## Which value of the strain along [100] under uniaxial stress brings Bi2TeS2 (R-3m) to the wanted uniaxial stress

My goal was a uniaxial stress of 0.8 GPa for Bi2TeS2 (R-3m), within 0.1 GPa, by adjusting the strain along [100] under uniaxial stress. I did the calculations in the unnamed plane-wave code at the r2SCAN+D3(BJ) level. Any run I do has to be at one of -1.5, -0.75, +0.75 and +1.5 %, as no other settings are possible.

My first run, at −0.75 %, gave −0.4 GPa. The last result was too low, and since more stretching needs more tensile stress, +0.75 % was the sensible next setting. That run gave 0.4 GPa. The last two runs, joined by a straight line, point to about +1.50 %. I went with +1.5 %, the closest I could do, which gave 0.9 GPa. Close enough to the target, so I stopped here.